Sifting through crystals that contain carbon for a given minimum direct gap

Calculations with r2SCAN in GPAW are made one candidate at a time, to find which of 14 crystals that contain carbon has a minimum direct gap of 1.37 eV, within 0.20 eV. Previous calculations supply the mean nearest-neighbour distance for all of the candidates, collected here.

\begin{tabular}{lrr}
\hline
candidate & structure & mean nearest-neighbour distance (Å) \\
\hline
KCdHCO3 & P-6m2 & 1.6577 \\
LuAl3C3 & P6\_3/mmc & 2.0854 \\
Na2PtC2 & P-3m1 & 1.9591 \\
TiSiC2 & Pmc2\_1 & 1.9122 \\
NaZnCO3F & P-6m2 & 1.6209 \\
MgCO3 & R-3c & 1.4491 \\
ZrSi5C6 & P3m1 & 1.9163 \\
NaCNO & R3m & 1.5032 \\
NaCO2 & P2\_1/c & 1.5251 \\
K2PtC2 & P-3m1 & 2.1018 \\
CaC2 & rutile & 1.6619 \\
MgB2C2 & Pnnm & 1.7211 \\
Si2GeC5 & Cm & 1.7458 \\
MgCN2 & P6\_3/mmc & 1.4666 \\
\hline
\end{tabular}

Previous results offer a hint for crystals that contain carbon: where the mean nearest-neighbour distance is larger, the minimum direct gap is mostly smaller.

A calculation for MgCO3 opens the search and yields 6.35 eV. Too high, then. Next is LuAl3C3, whose mean nearest-neighbour distance of 2.0854 Å is larger, and it yields 1.52 eV. That matches the target of 1.37 eV, so this crystal is the one sought.